**Search over pressure for a target lattice parameter a of CoSi (P2_13)**

For CoSi (P2_13), the question was at which pressure its lattice parameter a would equal 4.362 Å, within 0.002 Å. It was answered with PET-OMAD-S calculations run in UPET 0.3.1. The settings open to the runs were limited to 0, 1.5, 3 and 4.5 GPa.

The search began at 0 GPa, which gave 4.385 Å. The value so far was too high. Since pressure usually shortens the lattice parameters, the next run used 1.5 GPa, which gave 4.375 Å. The straight line through the two latest points met the target at about 3.5 GPa. At 3 GPa, the nearest available setting, the result was 4.366 Å. Continuing the same way, the next run was made at 4.5 GPa, giving 4.357 Å. The search ended without a match. Settings 3 GPa and 4.5 GPa are neighbours, and their results bracketed 4.362 Å, yet both fell outside the tolerance. 3 GPa came closest at 4.366 Å, and linear interpolation placed the target near 3.7 GPa.